For CaF2 (fluorite), I want to know at which biaxial strain in the (001) plane the density equals 3.184 g/cm³ to within 0.010 g/cm³. I run GPAW with PBEsol at a series of settings to find out. Runs are possible only at 0, +1.5, +3 and +4.5 %, so the answer has to come from these settings.

At 0 % I get 3.248 g/cm³.

The value so far was too high. Since stretching a crystal usually lowers its density, I moved to +3 %, on the side this points to, and obtained 3.110 g/cm³.

Fitting a line to the last two runs puts the target at about +1.4 %, so I went to +1.5 % as the nearest setting. It gives 3.179 g/cm³.

With that, the target of 3.184 g/cm³ is met within the tolerance, after three runs in total.